## TiN (rock salt): finding the biaxial strain in the (001) plane that gives the wanted strain normal to the plane

The question is at which biaxial strain in the (001) plane the strain normal to the plane of TiN (rock salt) reaches -0.3 %, within 0.1 %. I answered it with calculations using PBE in VASP. Runs were only possible at -1.5, -0.75, +0.75 and +1.5 %, so the answer is limited to those points.

A first run at -1.5 % yields 0.7 %. Here the physics helps: a crystal that is stretched in a plane usually gets thinner across it. With the current value too high, the search moves to +0.75 %, giving -0.3 %. That is within tolerance of the target, so the search stops here.